**Finding the biaxial strain in its plane that gives MnPbI2Cl2 (single layer) the film height we want**

We now use GPAW and PBEsol to find out at what biaxial strain in its plane the film height of MnPbI2Cl2 (single layer) comes to 3.625 Å, allowing a tolerance of 0.010 Å. Only the following settings are available for the runs: 0, +1.2, +2.4 and +4.8 %.

Our first calculation is at +2.4 %. The result is 3.742 Å. The value is too high, but with only one run we do not yet know which direction to take. A second run at 0 % gives 3.857 Å. A linear estimate from the last two runs points to about +4.8 %. The nearest setting we can use is +4.8 %, and it gives 3.627 Å. This lies within the tolerance, so the search is finished after three runs.